Among 11 crystals of four elements, one with a minimum direct gap of 0.99 eV (tolerance 0.10 eV) is sought. Each candidate is calculated in turn with HSE06 in the unnamed plane-wave code. Each structure was first relaxed with PBE.

Each candidate's mean atomic mass is known beforehand and given below.

```json
[
  {"candidate": "MoGeH2O6", "structure": "R-3", "mean atomic mass (u)": 26.66},
  {"candidate": "Sr2TiPbO6", "structure": "P4/mmm", "mean atomic mass (u)": 52.63},
  {"candidate": "YScAl2O6", "structure": "P-3m1", "mean atomic mass (u)": 28.38},
  {"candidate": "Zn7HgSe2S6", "structure": "Cm", "mean atomic mass (u)": 63.03},
  {"candidate": "Al4SbAs2P", "structure": "Cm", "mean atomic mass (u)": 51.31},
  {"candidate": "Cd4SiGeO8", "structure": "I-4", "mean atomic mass (u)": 48.45},
  {"candidate": "Zn2Al2CdO6", "structure": "R3m", "mean atomic mass (u)": 35.74},
  {"candidate": "ZrHfTi2O8", "structure": "Pm", "mean atomic mass (u)": 41.12},
  {"candidate": "ScAlIn2N4", "structure": "P2/m", "mean atomic mass (u)": 44.70},
  {"candidate": "Zn4Hg4SeS7", "structure": "P3m1", "mean atomic mass (u)": 85.45},
  {"candidate": "HfSiGe2O8", "structure": "Pmmm", "mean atomic mass (u)": 39.99}
]
```

Among crystals of four elements, a higher mean atomic mass has mostly gone with a smaller minimum direct gap in earlier results, and the choice follows this.

For HfSiGe2O8, tried first, the minimum direct gap comes out at 3.12 eV.

The result is too high. Zn7HgSe2S6, with the higher mean atomic mass of 63.03 u, follows and gives 2.27 eV.

Too high. Next is Zn4Hg4SeS7, whose mean atomic mass is higher (85.45 u). Result: 1.05 eV.

The result meets 0.99 eV within the tolerance, and this crystal is the one looked for.